Finding a target effective hole mass among crystals that contain sulfur

Which of 13 crystals that contain sulfur has an effective hole mass of 0.293 mₑ, within 0.020 mₑ? The effective hole mass is calculated for one candidate at a time with PBEsol in FLEUR. The structures used here come from an earlier relaxation with PBE.

The band gap of each candidate is known from previous calculations:

```
candidate     structure  band gap (eV)
CeSO       half-Heusler           1.12
Zn2CdHgS4          P3m1           0.56
Li2S       antifluorite           3.22
PbS           rock salt           0.39
Pb4Te2SeS          Pmm2           0.40
MgPbSeS             R3m           0.74
Mn2SO              R-3m           0.41
ZnBeS2             P3m1           2.97
Zn4CdS5           I-4m2           1.55
Zn3SeS2            P3m1           1.31
Pb2SeS            Fd-3m           0.35
Pb2SeS             Pmm2           0.38
Zn4PbS5           I-4m2           1.22
```

In earlier results for crystals that contain sulfur, the effective hole mass is mostly larger when the band gap is larger. This is used to choose the next candidate.

The first candidate is Li2S, with a calculated effective hole mass of 0.708 mₑ.

To bring the value down, Zn4CdS5 is taken next, with a smaller band gap of 1.55 eV. It gives 0.340 mₑ.

From the last two points, a linear estimate points to a band gap of roughly 1.34 eV. Zn3SeS2, with 1.31 eV, is the nearest candidate left. Its result is 0.306 mₑ.

The target value 0.293 mₑ is met by this crystal, and the search stops.